For Ga2Au (antifluorite), the minimum optical phonon frequency depends on the pressure. Runs with WC in GPAW find the pressure that gives 175 cm⁻¹, within 2 cm⁻¹. Calculations can be done at 0, 2.5, 5 and 10 GPa and at no other setting.

The search starts at 2.5 GPa. The result is 154 cm⁻¹. Too low. With one run, the way to go is unclear. The second run, at 0 GPa, gives 146 cm⁻¹. A linear estimate from the last two runs gives about 9.1 GPa. The run is made at 10 GPa, the nearest setting. Result: 176 cm⁻¹. This lies within the tolerance. The search is complete after three runs.